**Selection of a crystal by Fermi velocity from crystals of space group R3m**

Among 10 crystals of space group R3m, one with a Fermi velocity of 1.958 ×10⁵ m/s, within 0.100 ×10⁵ m/s, was sought. Candidates were calculated one after another with r2SCAN+rVV10 in VASP. The crystal structures had been relaxed with PBE+D3(BJ) before these calculations.

Each candidate's mean atomic mass was available in advance and is tabulated here.

| candidate | mean atomic mass (u) |
|---|---|
| VGaGe2 | 66.5 |
| SnPbBi2 | 186.0 |
| VSnBC | 48.1 |
| Ni2TeS | 69.3 |
| NbS2 | 52.3 |
| VS2 | 38.4 |
| CdGeP2 | 61.7 |
| ScCuAsCl | 54.7 |
| NiPtSe2 | 102.9 |
| TaS2 | 81.7 |

For crystals of space group R3m, earlier results indicated that the Fermi velocity was mostly higher when the mean atomic mass was higher. Candidates were picked on that basis. For Ni2TeS, the first candidate, the result was 5.434 ×10⁵ m/s. Since the value exceeded the target, VS2 was chosen for its lower mean atomic mass of 38.4 u. Its result was 1.930 ×10⁵ m/s. With this result inside the tolerance, the crystal was identified and no further candidates were examined. The search used two runs.